Using GPAW with PBE0@PBE, we search for the biaxial strain in the (001) plane at which the minimum direct gap of Ga3AlN4 (P-43m) equals 4.365 eV within 0.020 eV. Structural relaxation was done beforehand, with PBEsol. The set of available settings is limited to -2, -1, 0, +1 and +2 %.

Starting at -2 %, we obtain 4.410 eV. At the extreme setting the value is too high. With no setting further out to try, the search has to continue on the opposite side, and 0 % is the next candidate. Its result is 4.309 eV.

A straight line through the last two runs reaches the target at about -1.1 %. The nearest available setting is -1 %, which gives 4.362 eV. This result is close enough to the target, so no further runs are needed.